## Adjusting the share of Si replaced by Sn to obtain the required lattice parameter a in Si3Ge3N8 (P-6)

For Si3Ge3N8 (P-6), the share of Si replaced by Sn is sought at which the lattice parameter a equals 7.818 Å within 0.030 Å. The search uses PET-MAD-S 1.6 as implemented in UPET 0.3.1. Only the settings 0, 33.3, 66.7 and 100 % are available for these runs.

The first run, at 66.7 %, gives 8.173 Å.
Too high so far. A second run, needed to establish the direction, is made at 100 % and returns 8.451 Å.
A straight line through the last two runs reaches the target at about 24 %. The nearest available setting is 33.3 %, which gives 8.017 Å.
The last two points, joined by a straight line, meet the target at around 3 %. Taking the nearest available setting, 0 %, the result is 7.819 Å.
This falls within tolerance, so the search is complete after four runs.

For reference, the runs are summarised below in the sequence in which they were made.

```
share replaced (%)	a (Å)
66.7	8.173
100	8.451
33.3	8.017
0	7.819
```